### A wanted maximum atomic spin moment for Fe2Ni3 (R-3m) by adjusting the biaxial strain in the (0001) plane

The question is which biaxial strain in the (0001) plane gives Fe2Ni3 (R-3m) a maximum atomic spin moment of 2.47 μB, with a tolerance of 0.01 μB. PBE calculations in SIESTA 5.4.2 settle it. The crystal structures were relaxed beforehand with PBEsol. The available settings are -0.75, 0, +0.75 and +1.5 %. No other setting can be run.

The first run, at 0 %, gives 2.50 μB. The value is too high. One run gives no direction, so the next run is at +0.75 %, giving 2.53 μB. Drawing a straight line through the last two results puts the target near −0.75 %. The run at −0.75 %, the nearest setting, gives 2.46 μB. Since the result is within the tolerance, the search ends.